At which strain along [110] under uniaxial stress does the mean nearest-neighbour distance of GaIn3As4 (P-43m) reach 2.510 Å, within 0.001 Å? We answer this with LDA calculations in VASP. No setting other than -4.5, -3, -1.5 and 0 % can be sampled.

At 0 %, the initial calculation yields 2.516 Å. The value obtained so far is too high. It is known that stretching a crystal usually moves its atoms apart, so the search moves to -1.5 % and obtains 2.510 Å. The search is complete after two runs, since this value matches the target within the tolerance.